We searched 12 crystals of space group P31m for a mean nearest-neighbour distance of 1.95 Å (within 0.03 Å). The mean nearest-neighbour distance of each candidate was computed in turn with PET-MAD-S 1.6+D3(BJ) in UPET.

Below, the candidates are listed together with their known mean atomic mass.

| candidate | mean atomic mass (u) |
|---|---|
| Al3Ga3Sb3AsP2 | 66.02 |
| Ga5InN6 | 45.62 |
| Al5GaN6 | 24.06 |
| Ge2SnSe3S3 | 66.34 |
| Al3GaIn2N6 | 38.70 |
| Ga12Te9Se2S | 90.63 |
| Mg3Cd3Te5S | 90.02 |
| Al2GaIn9Te3Se9 | 93.78 |
| GeSn2Se3S3 | 71.46 |
| Zn3Si2GeN6 | 34.08 |
| Zn2Cd2TeSe2S | 84.15 |
| Al4Te2SeS | 59.27 |

Earlier work on crystals of space group P31m shows that their mean atomic mass and mean nearest-neighbour distance mostly rise together: a higher mean atomic mass tends to mean a larger mean nearest-neighbour distance. This informs our choice. First in line is Ga12Te9Se2S. Its mean nearest-neighbour distance is 2.52 Å. This is too high, so we turn to a crystal with a lower mean atomic mass: Ga5InN6, whose mean atomic mass is 45.62 u. It gives 1.95 Å. This meets the target of 1.95 Å within the tolerance, so the search ends with this crystal.